# Tuning the mean nearest-neighbour distance of MgZnPI (P3m1) by changing the biaxial strain in the (0001) plane

Suppose we need the mean nearest-neighbour distance of MgZnPI (P3m1) to be 2.458 Å, to within 0.001 Å. At which biaxial strain in the (0001) plane does that happen? Calculations with PBEsol in GPAW 26.7.0 can tell us. Before you choose, check which settings are available. The calculations exist only for -0.8, 0, +0.8 and +1.6 %.

To begin, a run at 0 % yields 2.442 Å. So far the value is too low. Since stretching a crystal usually moves its atoms apart, the next setting should lie on the side this points to, so we try +0.8 %. It gives 2.450 Å.

A straight line through the last two runs reaches the target at about +1.60 %. The nearest available setting is +1.6 %, which gives 2.458 Å. We are now within the tolerance, which ends the search after three runs.